# Selecting a crystal with a target effective hole mass from crystals of space group Cm

Among 12 crystals of space group Cm, the search is for a crystal with an effective hole mass of 0.168 mₑ, within 0.030 mₑ, and the candidates are taken one by one and calculated with LDA using CP2K 2026.2. The calculations start from crystal structures that had already been relaxed with r2SCAN+D3(BJ). The table below gives the minimum direct gap of the candidates, taken from earlier calculations.

```
candidate     minimum direct gap (eV)
GaB4As2N3                       1.388
AlB4As2N3                       1.361
Ga2InTeSe2                      0.308
Mo4TeSe4S3                      1.083
Ga4Se3S                         0.857
MoSeS                           1.379
Mo4SeS7                         1.432
Ga5InSe6                        0.547
BiSbTe2Se                       0.400
Mo5Te2Se8                       1.333
Ga3In3Te4Se2                    0.455
Mo2TeS3                         1.303
```

Earlier results for crystals of space group Cm show that those with a larger minimum direct gap mostly have a larger effective hole mass, and this trend guides the choice of candidates.

1. The search opens with Mo5Te2Se8, for which the effective hole mass comes to 0.993 mₑ.
2. The result lies above the target, so the next candidate should have a smaller minimum direct gap. This is Ga2InTeSe2, whose minimum direct gap is 0.308 eV, and it yields 0.142 mₑ.

The search therefore ends with this crystal, which matches the target of 0.168 mₑ after two runs.